Searching among crystals that contain zirconium for a chosen band gap

We want to find, among 9 crystals that contain zirconium, one whose band gap is 2.09 eV to within 0.10 eV. Each candidate is calculated in turn with PBEsol in SIESTA. Before these calculations, all structures were relaxed with PBE.

The mean atomic mass of each candidate is already known and is listed below.

| candidate | structure | mean atomic mass (u) |
|---|---|---|
| Zr2TiSiO8 | P-4m2 | 32 |
| ZrWSi | P-62m | 101 |
| Zr3TiN4 | Pm-3m | 47 |
| Ba3ZrSn2O9 | P4/mmm | 59 |
| ZrGeTe | P4/nmm | 97 |
| Zr2Ga | I4/mcm | 84 |
| NaLaZr2O6 | Imm2 | 44 |
| ZrSi5N8 | Pm | 25 |
| ZrPt2SnS8 | C2/m | 71 |

Earlier results help here. Among crystals that contain zirconium, those whose mean atomic mass is higher mostly have a band gap that is smaller, and this guides the choice.

For Zr2Ga, the first candidate, the result is 0.00 eV.

Being below the target, this points to a lower mean atomic mass, so we try Zr3TiN4 at 47 u. It yields 0.00 eV.

The value lies below the target, so the next candidate should have a lower mean atomic mass. We choose ZrSi5N8 (25 u) and obtain 2.44 eV.

A linear estimate from the last two results suggests a mean atomic mass near 28 u. The closest remaining candidate is Zr2TiSiO8, at 32 u, which yields 1.88 eV.

Here the search comes to an end without success. According to the guiding rule and the values computed so far, the wanted crystal should have a mean atomic mass from 25 u to 32 u, but no untried candidate lies in that range. The nearest result was that of Zr2TiSiO8, 1.88 eV.